The question is at which biaxial strain in the (0001) plane the strain normal to the plane of Ga3In2As5 (R3m) reaches 1.0 %, within 0.1 %. Calculations with PET-OMat-S in UPET answer it. The permitted settings are -2, -1, +1 and +2 %. Runs at other settings are not possible.

Starting at +2 % gives a value of −0.9 %. The value so far is too low. It is known that a crystal that is stretched in a plane usually gets thinner across it. The next setting is chosen on the side this points to. That setting is −1 %. It gives 0.5 %. A linear estimate from the last two runs puts the target near −2.1 %. The run is made at −2 %, the closest setting. The result is 1.0 %. This value counts as a match for the target of 1.0 %. The search ends here.

Every run is listed in the table that follows. The rows keep the order in which the runs were made.

| strain (%) | normal strain (%) |
|---|---|
| 2 | −0.9 |
| −1 | 0.5 |
| −2 | 1.0 |